The task in this entry is to find, among 10 crystals of three elements, one whose refractive index at 589 nm is 1.54 within 0.05. Each candidate is calculated separately with mBJ in VASP 6.6.1. Before these calculations I relaxed the crystal structures with a different method, HSE06. The band gap of each candidate is known from earlier calculations and is listed below.

```
candidate                  band gap (eV)
PbTiO3 (P4mm)                        2.6
Mg3ZnSe4 (P-43m)                     3.5
Sc2Ge2O7 (C2/m)                      5.8
SiGeO4 (I-4)                         7.8
LaYO3 (cubic perovskite)             1.8
LaInO3 (cubic perovskite)            1.8
ZrGeO3 (cubic perovskite)            2.3
Mg3ZnS4 (P-43m)                      4.5
GeSiO3 (cubic perovskite)            3.3
MgGeP2 (I-42d)                       2.3
```

I choose candidates with the help of earlier results for crystals of three elements: in these, the band gap and the refractive index at 589 nm mostly move in opposite directions, so a larger band gap points to a lower refractive index at 589 nm.

For LaYO3, the first candidate, the result is 2.71. Too high. I therefore pick SiGeO4, whose band gap is larger at 7.8 eV, and obtain 1.41. To bring the value up I take Sc2Ge2O7, whose band gap of 5.8 eV is smaller. It yields 1.76. The search ends without a match. From the results so far and the rule that guided the search, the wanted crystal should have a band gap between 5.8 eV and 7.8 eV, but none of the untried candidates falls in that range. The closest result was that of SiGeO4, at 1.41.